### Matching a wanted maximum zone-centre phonon frequency without LO shift within a set of crystals of three elements

The question is which of 13 crystals of three elements has a maximum zone-centre phonon frequency without LO shift of 359.83 cm⁻¹, within 10.00 cm⁻¹. We calculate the maximum zone-centre phonon frequency without LO shift one candidate at a time, with MACE-MPA-0 in MACE. The following table shows the mean atomic mass, which is known for every candidate.

```
candidate  structure  mean atomic mass (u)
SrNb3S6          R3m                    56
CoAgAu2         Pmm2                   140
TaVN2           Amm2                    65
Nb2Cd3P4       P-43m                    72
TiNbS4          Cmmm                    45
Hf3Nb2S10     I4/mmm                    69
Ti2RuC      P6_3/mmc                    52
TaNb2P3         Immm                    77
Co2Ni3O5        R-3m                    37
CaBi2O6     P4_2/mnm                    62
Fe5CuPt2        Cmmm                    92
Ga3In2Sb5       Imm2                   105
Sc4C3N         Pm-3m                    29
```

For crystals of three elements, earlier results suggest that where the mean atomic mass is higher, the maximum zone-centre phonon frequency without LO shift is mostly lower. That points us toward the next candidate. The first candidate is Ti2RuC, and its maximum zone-centre phonon frequency without LO shift comes out as 520.14 cm⁻¹. Too high. The next candidate, TaNb2P3, has a higher mean atomic mass of 77 u and gives 330.64 cm⁻¹. The straight line through the two most recent results meets the target at a mean atomic mass near 73 u. So Nb2Cd3P4 is next, at 72 u, and it gives 279.63 cm⁻¹. Contrary to the rule of thumb, Nb2Cd3P4 took us further from the target. The mean atomic mass alone does not decide the outcome, and we carry on. We are below the target, so we move to a lower mean atomic mass and take SrNb3S6 (56 u). The result is 357.42 cm⁻¹. This is the crystal we were looking for, and the search ends here.